## Identification of a crystal with a prescribed electron affinity among films that contain copper

Calculations with PBEsol in Quantum ESPRESSO 7.5 are used to find, among 12 films that contain copper, a crystal whose electron affinity equals 4.726 eV to within 0.090 eV. Only one candidate is calculated at a time.

The band gap of each candidate, known from earlier calculations, is listed in the following table.

\begin{tabular}{lrrr}
\hline
candidate & crystal structure & film & band gap (eV) \\
\hline
InCuTeS(11-20) & R3m & 4.2 Å & 1.099 \\
GaCuS2(11-20) & P3m1 & 3.7 Å & 2.006 \\
Cu2IN(100) & C2 & 4.7 Å & 0.376 \\
NbCuO3(11-20) & R-3c & 7.7 Å & 0.949 \\
TlCuSe2(110) & I-42d & 6.2 Å & 0.248 \\
Cu2AgCl3(100) & I-4m2 & 3.8 Å & 1.168 \\
Li3CuHN(001) & – & 10 Å, Cu at the surface & 0.588 \\
AlInCu2O4(10-10) & P-3m1 & 8.0 Å & 0.460 \\
Cs4CuRhC4(11-20) & P-3m1 & 8.4 Å & 0.635 \\
InCuSeS(11-20) & P3m1 & 6.0 Å & 0.539 \\
AlCuSe2(110) & I-42d & 5.9 Å & 0.631 \\
ScAlCu2O4(010) & C2/m & 4.5 Å & 1.806 \\
\hline
\end{tabular}

In earlier results for films that contain copper, the band gap and the electron affinity mostly change in opposite directions. This relation, limited to films that contain copper, served as a guide in the search. The first candidate is InCuTeS(11-20), for which an electron affinity of 3.992 eV is obtained. With the result below the target, Cs4CuRhC4(11-20) is selected next for its smaller band gap of 0.635 eV. This yields 1.396 eV. The result for Cs4CuRhC4(11-20) moved away from the target, contrary to the rule of thumb, so the band gap alone does not determine the outcome. The search is continued. Since the value is too low, the search moves to a smaller band gap. For TlCuSe2(110), with 0.248 eV, 4.744 eV is obtained. This crystal is thus the one sought, and no further candidates were calculated. In total, three runs were made.